The search for a specified band gap among crystals that contain oxygen

The task is to find, among 10 crystals that contain oxygen, a crystal whose band gap is 0.6 eV, with a tolerance of 0.1 eV. Each candidate is calculated in turn using PBE in VASP.

For each candidate we already know the mean atomic mass, as listed below.

```json
[
  {"candidate": "TaNbV2O10 (Amm2)", "mean atomic mass (u)": 38.27},
  {"candidate": "CaLaSn2O6 (R32)", "mean atomic mass (u)": 51.24},
  {"candidate": "SrPbO3 (cubic perovskite)", "mean atomic mass (u)": 68.56},
  {"candidate": "K2MgGeO4 (F-43m)", "mean atomic mass (u)": 29.89},
  {"candidate": "BaSrAg4O4 (C2)", "mean atomic mass (u)": 72.04},
  {"candidate": "Li5SbO5 (C2/m)", "mean atomic mass (u)": 21.50},
  {"candidate": "NdBi2BrO4 (P4/mmm)", "mean atomic mass (u)": 88.26},
  {"candidate": "K2Nb2Se3O3 (R3m)", "mean atomic mass (u)": 54.89},
  {"candidate": "Y2TiCoO6 (P4/mmm)", "mean atomic mass (u)": 38.06},
  {"candidate": "MoTe3O12 (P4/m)", "mean atomic mass (u)": 41.92}
]
```

Among crystals that contain oxygen, a higher mean atomic mass has mostly gone together with a smaller band gap in earlier results, and this is used to choose among the candidates. For the first candidate, TaNbV2O10, the band gap comes out at 1.5 eV. As the result lies above the target, the next choice is K2Nb2Se3O3, with a higher mean atomic mass of 54.89 u. It gives 0.0 eV. From the last two results, a straight line suggests a mean atomic mass of about 48.24 u. The remaining candidate closest to this is CaLaSn2O6 (51.24 u), giving 0.0 eV. The result is below the target. We therefore move to a lower mean atomic mass and take MoTe3O12 (41.92 u), which gives 0.6 eV. This crystal meets the requirement, and the search is complete.